At what biaxial strain in the (001) plane does the strain normal to the plane of WO3 (ReO3 type) reach -0.203 %, within 0.020 %? Calculations with PBEsol in VASP 6.6.1 answer the question. Runs were possible at a fixed set of values, namely -1.5, -0.75, +0.75 and +1.5 %.

The first run, at -0.75 %, gives 0.108 %. A known effect guides the next step: a crystal that is stretched in a plane usually gets thinner across it. The value so far is too high. So the search moves to +1.5 %. That run gives -0.205 %. This result is close enough to the target of -0.203 %. The search is over after two runs.